This memo describes a search for the strain along [001] under uniaxial stress at which WGe2 (I4/mmm) has a uniaxial stress of -2.87 GPa, with a tolerance of 0.50 GPa. The calculations use PBEsol in GPAW 26.7.0. Calculations are available only at the following settings: -1.5, -0.75, +0.75 and +1.5 %.

At +0.75 %, the initial run gives 2.49 GPa. The value so far is too high. Since more stretching needs more tensile stress, the next run uses -0.75 %, which gives -2.72 GPa. This is within the tolerance of the target, and the search ends.